The target is a volume per atom of 25.98 Å³ for CdS (zinc blende). A deviation of up to 0.02 Å³ is acceptable. We change the biaxial strain in the (001) plane and calculate with PBE in VASP. Only the following settings can be chosen for a run: -1.5, -1, -0.5 and 0 %.

First we try 0 %. We obtain 26.09 Å³. The current value is too high. Here the physics helps, since stretching a crystal usually gives it more volume. The next setting is therefore -1 %. It gives 25.93 Å³. Draw a straight line through the last two runs. It reaches the target at about -0.69 %. The nearest available setting is -0.5 %, which gives 26.02 Å³. No setting hits the target this time. The neighbours -1 % and -0.5 % give results on either side of 25.98 Å³. Neither is within the tolerance. The nearer one is -0.5 %, at 26.02 Å³. If we join the two results with a straight line, it reaches the target at about -0.72 %.